Which biaxial strain in its plane gives Sb4Te3Se3 (single layer) the wanted band gap

I want to know at which biaxial strain in its plane the band gap of Sb4Te3Se3 (single layer) reaches 0.84 eV, within 0.01 eV. I answer this with LAK calculations in VASP 6.6.1. I used structures relaxed with r2SCAN as input for these calculations. The available runs cover 0, +1.5, +3 and +4.5 % and nothing in between.

The run at 0 % comes out at 0.94 eV.
My first run used a setting at one end of the available range, and the value came out too high. That left only the settings on one side. I ran +1.5 % next, and it gave 0.84 eV.
This result meets the target within the tolerance, and two runs were enough.